## Finding the biaxial strain in the (001) plane that gives Mg2GeSnN4 (Pc) the wanted density

Target: a density of 4.60 g/cm³ for Mg2GeSnN4 (Pc), within 0.01 g/cm³, to be reached by adjusting the biaxial strain in the (001) plane. Runs use PBE in Quantum ESPRESSO 7.5. Possible settings: -1, 0, +1 and +2 % only.

First run at 0 % gives 4.66 g/cm³. Current result too high, and stretching a crystal usually lowers its density, so the search moves to +1 %. Result: 4.60 g/cm³. Target reached within the tolerance after two runs, so no further runs are needed.